Search for the biaxial strain in the (0001) plane at which GaBN2 (P3m1) reaches a set strain normal to the plane

At which biaxial strain in the (0001) plane does the strain normal to the plane of GaBN2 (P3m1) come to -0.649 %, within 0.060 %? I settle this with PBEsol calculations in Quantum ESPRESSO 7.5. The set of settings I can compute is fixed to -2, -1, +1 and +2 %, and no other setting can be checked.

My first calculation is at -1 %, with a result of 0.315 %. So far the value is too high. It is known that a crystal that is stretched in a plane usually gets thinner across it. I therefore choose +1 % as the next setting and obtain -0.313 %. From a straight line through the last two results, I expect the target near +2.1 %. At +2 %, the nearest setting I can use, the result is -0.626 %. That meets the target of -0.649 % within the tolerance, and the search ends after three runs.